The Fermi velocity of MoN (NiAs type) as a function of pressure

The target is a Fermi velocity of 7.23 ×10⁵ m/s for MoN (NiAs type), within 0.01 ×10⁵ m/s. We calculate with r2SCAN+rVV10 in the unnamed plane-wave code to locate the pressure that gives it. Runs are available at 0, 2.5, 5, 7.5 and 10 GPa and at no other setting.

A first calculation at 5 GPa gives 7.28 ×10⁵ m/s. The result is too high. One point does not fix the direction, so we test 0 GPa, which yields 7.18 ×10⁵ m/s. The last two runs define a straight line that hits the target at about 2.5 GPa. We calculate at the nearest available setting, 2.5 GPa, which gives 7.23 ×10⁵ m/s. With this the search reaches 7.23 ×10⁵ m/s within the tolerance and stops.